## Which strain along [010] under uniaxial stress gives Cd3Br2Cl2F2 (Fmmm) the wanted volume per atom

Finding the strain along [010] under uniaxial stress at which the volume per atom of Cd3Br2Cl2F2 (Fmmm) is 28.542 Å³, within 0.020 Å³, took several PBEsol calculations in VASP, which I describe below. I should add that I can only run the calculations at -1, 0, +1 and +2 % and at nothing in between.

My starting point was -1 %, and the result there was 28.108 Å³. The value so far was too low, and since stretching a crystal usually gives it more volume, the next setting had to lie on the side that corrects this. I chose 0 %, which gave 28.248 Å³. A linear estimate from the last two runs gives roughly +2.1 %, and since +2 % is the nearest available setting, I ran that and obtained 28.551 Å³. Since this lies within the tolerance, the search was complete after three runs.